Using PBEsol in Quantum ESPRESSO 7.5, the density of states near the Fermi level is calculated for candidates from 8 films that contain cobalt in turn until one lies within 0.1 states/eV per atom of 0.8 states/eV per atom.

The mean nearest-neighbour distance of each candidate is known from earlier calculations and is listed below.

```
candidate	crystal structure	film	mean nearest-neighbour distance (Å)
CoSi2(111)	fluorite	12.3 Å	2.2801
CoPd(111)	–	9 Å, Co at the surface	2.5361
CoRh(11-20)	R-3m	3.9 Å	2.4028
YCo2Ge2(100)	I4/mmm	5.9 Å	2.4014
Fe2Co5(100)	C2/m	8.1 Å	2.3718
HfCoW(110)	Fmmm	8.5 Å	2.4936
FeCoMoB4(001)	–	12 Å, Fe at the surface	1.9316
Co3Ag(100)	Pmmn	4.1 Å	2.3953
```

Among films that contain cobalt, a larger mean nearest-neighbour distance has mostly gone with a higher density of states near the Fermi level in earlier results. The choice of candidates follows this trend. Starting with Co3Ag(100), the result is 1.1 states/eV per atom. The result is too high, so the next candidate has a smaller mean nearest-neighbour distance: CoSi2(111), at 2.2801 Å. It gives 0.5 states/eV per atom. On a linear estimate, the target corresponds to a mean nearest-neighbour distance of about 2.3377 Å. Among the candidates not yet tried, Fe2Co5(100) is closest with 2.3718 Å. Its result is 0.9 states/eV per atom. This crystal meets the target, which ends the search.